## Searching among films that contain silver for a target ionisation energy

Which of these 9 films that contain silver has an ionisation energy of 4.4 eV, give or take 0.1 eV? We work through them one by one with HSE06 runs in VASP. The crystal structures were relaxed beforehand with PBEsol. The table below gives the band gap of each candidate, taken from earlier calculations.

| candidate | crystal structure | film | band gap (eV) |
|---|---|---|---|
| CaAgSb(010) | Pnma | 6.8 Å | 0.87 |
| YAgTe2(100) | P-42_1m | 13.8 Å | 1.51 |
| RbHfAgTe3(001) | P2_1/m | 10.0 Å | 1.48 |
| Na2AgCl3(001) | – | 8 Å, Na at the surface | 3.51 |
| GaAgSe2(110) | I-42d | 4.2 Å | 3.21 |
| CuAgCl2(001) | – | 11 Å, Cu at the surface | 2.38 |
| RbAg2Br3(001) | – | 10 Å, Ag at the surface | 2.62 |
| CuAgS(010) | Cmcm | 13.5 Å | 1.14 |
| Li2AgCl3(010) | Immm | 10.5 Å | 4.63 |

Earlier work on films that contain silver suggests a rule of thumb: where the band gap is larger, the ionisation energy is mostly higher too. We follow it here.

1. First candidate: Na2AgCl3(001), with an ionisation energy of 5.7 eV.
2. The last result is above the target, so the search moves to a smaller band gap. RbHfAgTe3(001), with 1.48 eV, gives 5.5 eV.
3. Too high, so we chose CaAgSb(010), with a smaller band gap of 0.87 eV. It gives 4.4 eV.

This is the crystal we were looking for, found after three runs.